Finding the biaxial strain in the (001) plane that gives Li3PO4 (Pnma) a chosen minimum direct gap

This part searches for a value of the biaxial strain in the (001) plane that brings the minimum direct gap of Li3PO4 (Pnma) to 6.017 eV. Results within 0.010 eV count as a match. The method is PBEsol+D3, and the program is SIESTA. These calculations start from structures that had already been relaxed with PBEsol. Results can be computed for -3, -2, -1 and 0 %, but not for any other setting.

The search begins at 0 %. Here the result is 5.829 eV. The first result, taken at the outermost setting, was under the target. The search can only move one way from there, so -1 % followed, giving 5.898 eV. Following a straight line through the last two points, the target lies near -2.7 %. The next run is therefore at -3 %. It gives 6.021 eV. This is within the tolerance. The search is complete.